### Search over pressure for a set minimum direct gap in BaO (rock salt)

Aim: find the pressure at which BaO (rock salt) has a minimum direct gap of 1.85 eV, within 0.01 eV. The runs use PBEsol in GPAW 26.7.0. For reference, the available settings are 0, 1, 2 and 4 GPa, and no others.

A first calculation at 4 GPa comes out at 1.67 eV. As the opening run used the end-most setting and the result was too low, the search can only go one way from here. 2 GPa gave 1.76 eV.

The last two runs, joined by a straight line, point to roughly 0.0 GPa. Running at 0 GPa, the nearest available, gives 1.85 eV. This meets the target of 1.85 eV to within the tolerance, and the search ends.